Finding the strain along [010] under uniaxial stress that gives Si2GeN4 (P2_1/m) a chosen band gap

This section records a search for the strain along [010] under uniaxial stress at which the band gap of Si2GeN4 (P2_1/m) equals 3.521 eV to within 0.020 eV. All runs used PBEsol in the unnamed plane-wave code. Calculations are possible at -2, -1, 0, +1 and +2 % only, and at no other setting.

A first calculation at 0 % gives 3.620 eV.

Since the result is too high and one run cannot show the direction, I ran a second calculation at +1 %. The result is 3.520 eV. That result lies close enough to the target of 3.521 eV, and the search stops after two runs.